Here we want to know what biaxial strain in the (001) plane brings the volume per atom of Fe2NiPt5 (I4/mmm) to 13.830 Å³, within a tolerance of 0.030 Å³. Each step is a calculation with r2SCAN using the unnamed code. Before you choose, check which settings are available. The calculations exist only for -3.6, -2.4, -1.2 and 0 %.

To begin, a run at -1.2 % yields 14.037 Å³. So far the value is too high. Since stretching a crystal usually gives it more volume, the next setting should lie on the side this points to, so we try -3.6 %. It gives 13.730 Å³.

Using a straight line through the two latest results, the estimate is about -2.8 %. The closest setting we can use is -2.4 %, and it yields 13.885 Å³. Since -3.6 % and -2.4 % are neighbouring settings and their results lie on opposite sides of 13.830 Å³, there is nothing in between to try, and neither result is within the tolerance. The best we can report is -2.4 %, with 13.885 Å³. Linear interpolation between the two gives about -2.8 % as the point where the target would be reached.